The density of BaSrZr2O6 (Amm2) depends on the biaxial strain in the (100) plane. Target: 5.34 g/cm³, tolerance 0.01 g/cm³. Each run is a MACE-MPA-0 calculation in MACE 0.3.16. We can run at 0, +0.8, +1.6 and +2.4 % and at no other setting.

At 0 %, the first calculation gives 5.53 g/cm³.

The value so far is too high. Since stretching a crystal usually lowers its density, the next setting is +0.8 %. It gives 5.46 g/cm³.

The last two points, joined by a straight line, hit the target near +2.17 %. Next run: +2.4 %. Result: 5.34 g/cm³.

This is within the tolerance. The search ends after three runs.